We search for the biaxial strain in the (001) plane that brings the volume per atom of SiGeO4 (P2_1) to 15.30 Å³, allowing 0.07 Å³, using CHGNet 0.3.0 in the chgnet package. Only the settings -3, -1.5, 0, +1.5 and +3 % can be computed, and the search is restricted to them.

Starting from 0 %, the calculation returns 16.01 Å³.

Setting -1.5 % is tried next and gives 15.63 Å³. The choice follows from the last result being too high, since stretching a crystal usually gives it more volume.

A straight line through the last two runs reaches the target at about -2.8 %. The nearest available setting is -3 %, which gives 15.26 Å³.

This is within the tolerance, so the search stops here.